Target: a maximum zone-centre phonon frequency without LO shift of 215.9 cm⁻¹, within 20.0 cm⁻¹. Candidates: 14 crystals of three elements. Each is calculated in turn with PET-OMAD-S in UPET 0.3.1. The mean atomic mass is available for all candidates. The table shows it.

```
candidate     structure  mean atomic mass (u)
ZrIrSi3            I4mm                    74
Hg3SeS2           P-3m1                   124
Ca3SbAs            Pmm2                    63
Al4CuRh          P4/mmm                    46
HgZnTe2             R3m                   130
ZrTi2N3            P2/m                    38
TaNbP2           P4/mmm                    84
ScPtSb     half-Heusler                   121
Cu2NCl               C2                    44
Ga4In3N7            R3m                    52
Li2GaAu           F-43m                    70
Si3GeC2            C222                    30
TiTaGe2            Pmmm                    94
TaNb3P4            Pmm2                    73
```

Among crystals of three elements, a higher mean atomic mass mostly goes with a lower maximum zone-centre phonon frequency without LO shift. Earlier results show this. The search uses it as a guide.

1. First, Li2GaAu is tried. Its maximum zone-centre phonon frequency without LO shift is 399.3 cm⁻¹.
2. Since the value is too high, TiTaGe2 follows. Its mean atomic mass of 94 u is higher. The calculation gives 246.1 cm⁻¹.
3. The last result is too high. A crystal with a higher mean atomic mass is next. This is ScPtSb, with a mean atomic mass of 121 u. It gives 226.3 cm⁻¹.

This is the crystal looked for. The search concludes.